## Adjusting biaxial strain in the plane normal to [001] to reach a target minimum direct gap for BaSnO3 (cubic perovskite)

Question: at which biaxial strain in the plane normal to [001] does the minimum direct gap of BaSnO3 (cubic perovskite) reach 2.09 eV, within 0.05 eV? Answered with PBEsol calculations in the unnamed plane-wave code. Calculations can be done at -4.43, 0, +1.33 and +1.43 % only.

Initial setting 0 % gives 1.34 eV. The value is below the target, and the direction is not yet known. Second run at +1.43 % gives 1.09 eV.

A straight line through the last two runs reaches the target at about -4.290 %. Nearest available setting: -4.43 %, giving 2.08 eV. That lies close enough to the target of 2.09 eV, and the search stops here after three runs.